Screening crystals that contain mercury for a chosen formation energy

Calculations with rev-vdW-DF2 in VASP were run on 16 crystals that contain mercury, one at a time, to find one whose formation energy reached −0.43 eV/atom within 0.03 eV/atom. The table gives the known mean atomic mass of every candidate.

| candidate | structure | mean atomic mass (u) |
|---|---|---|
| GaHgSeS | R3m | 95.3 |
| ZnHgSeS | R3m | 94.3 |
| HgPbSb2Te5 | P3m1 | 143.3 |
| CdHgS2 | R3m | 94.3 |
| Hg4TeSO8 | P2 | 77.9 |
| Hg2Pt | P4/mmm | 198.8 |
| ZnHgSe2 | P-4m2 | 106.0 |
| HgPbS2 | Amm2 | 118.0 |
| HgPbSeS | P6_3mc | 129.7 |
| Hg3SnTeSe3 | Pm | 135.6 |
| ZnHgSe2 | P-3m1 | 106.0 |
| ZnHgSe2 | C2/m | 106.0 |
| HgSe | Pnma | 139.8 |
| HgS | I4/mmm | 116.3 |
| MgHgO2 | R-3m | 64.2 |
| ZnHgSe2 | R3m | 106.0 |

Guide for the choice: in earlier results for crystals that contain mercury, those with a higher mean atomic mass mostly also had a higher formation energy. Run 1 was on Hg3SnTeSe3. The formation energy came to −0.10 eV/atom. Too high, so a crystal with a lower mean atomic mass was taken next: ZnHgSe2 (P-3m1) (mean atomic mass 106.0 u). It gave −0.26 eV/atom. A linear estimate gave a mean atomic mass of about 74.6 u for the target. Among the remaining crystals, Hg4TeSO8 (77.9 u) came nearest. It gave −0.82 eV/atom. The last two results, joined by a straight line, placed the target near a mean atomic mass of 97.5 u. The nearest candidate left, GaHgSeS at 95.3 u, was run next and gave −0.18 eV/atom. Result too high. Moved to a lower mean atomic mass with ZnHgSeS (94.3 u): −0.45 eV/atom. Its result lay within the tolerance, so this was the crystal looked for. The search ended after five runs.